We look for the share of Ga replaced by Al that brings the density of Ga5InAs6 (P3m1) to 5.06 g/cm³. A deviation of 0.03 g/cm³ is allowed. The method is GFN1-xTB, in tblite. Runs are possible only at 0, 20, 60 and 80 %.

Start at 80 %. The result is 4.53 g/cm³.

The first value was too low, and it came from an end setting. Only one direction is open. The next run uses 60 % and gives 4.73 g/cm³.

From the last two runs, a straight line puts the target at about 27 %. The nearest setting is 20 %. There we get 5.08 g/cm³.

This is within the tolerance of the target value. We stop here after three runs.

For reference, the table below shows each run in turn.

| share replaced (%) | density (g/cm³) |
|---|---|
| 80 | 4.53 |
| 60 | 4.73 |
| 20 | 5.08 |